Candidates among crystals of three elements for a required minimum direct gap

Which of 10 crystals of three elements has a minimum direct gap of 2.776 eV, within 0.100 eV? The minimum direct gap is calculated with r2SCAN+D3(BJ) in GPAW 26.7.0, one candidate at a time. The crystal structures were relaxed beforehand with PBE+D3(BJ).

The candidates are listed below together with their known mean atomic mass.

| candidate | structure | mean atomic mass (u) |
|---|---|---|
| CuAuBr2 | P-4m2 | 105.08 |
| GaCuCl4 | P2/m | 45.84 |
| InH3O3 | P2_1/c | 23.69 |
| SiAsCl | Ima2 | 46.15 |
| In8Se7S | P3m1 | 93.96 |
| Al8Se5S3 | P3m1 | 44.18 |
| Sb2Te2S | R3m | 106.16 |
| Mg3H4Se5 | P-3m1 | 39.32 |
| BiBrO | P4/nmm | 101.63 |
| HgICl | P-4m2 | 120.98 |

In earlier results for crystals of three elements, the mean atomic mass and the minimum direct gap mostly change in opposite directions: a higher mean atomic mass is accompanied by a smaller minimum direct gap. The choice of candidates follows this trend.

The first candidate is Mg3H4Se5, and its minimum direct gap comes out as 3.149 eV. The value exceeds the target. Next, SiAsCl is chosen for its higher mean atomic mass (46.15 u), and 1.371 eV is obtained. A straight line through the last two results puts the target at a mean atomic mass of about 40.75 u. Of the remaining candidates, Al8Se5S3 comes nearest (44.18 u) and gives 2.740 eV. The target, 2.776 eV, is met by this crystal, which is therefore the one sought.